The aim is to find, among 9 zirconium-doped crystals that contain phosphorus, a crystal whose change in volume per atom is 2.0 % to within 0.1 %. Candidates were calculated one after another using r2SCAN in the unnamed plane-wave code.

The distance to the site's neighbours of each candidate is known from earlier calculations and is listed in the table below.

| candidate | crystal structure | defect | mean distance to neighbours (Å) |
|---|---|---|---|
| Ta2AsP | Imm2 | Zr-doped, cell of 36 atoms | 2.624 |
| TaP | I4_1md | Zr-doped, cell of 36 atoms | 2.583 |
| TaNbP2 | Cm | Zr-doped, cell of 36 atoms | 2.591 |
| GaP | zinc blende | Zr-doped, cell of 32 atoms | 2.523 |
| Lu4Sb3P | Pm-3m | Zr-doped, cell of 32 atoms | 2.930 |
| MoP2 | Cmc2_1 | Zr-doped, cell of 36 atoms | 2.598 |
| MoP | WC type | Zr-doped, cell of 36 atoms | 2.536 |
| Nb6AsP5 | C2 | Zr-doped, cell of 60 atoms | 2.605 |
| NbP | I4_1md | Zr-doped, cell of 36 atoms | 2.598 |

For zirconium-doped crystals that contain phosphorus, earlier results indicate that the change in volume per atom is mostly smaller where the distance to the site's neighbours is larger. The choice of candidates follows this tendency.

For Zr-doped TaP, the first candidate, the calculated change in volume per atom is 0.8 %. The value lies below the target. Zr-doped GaP, whose distance to the site's neighbours is smaller at 2.523 Å, is therefore calculated next and gives 2.0 %. This is the crystal that was looked for, and the search concludes after two runs.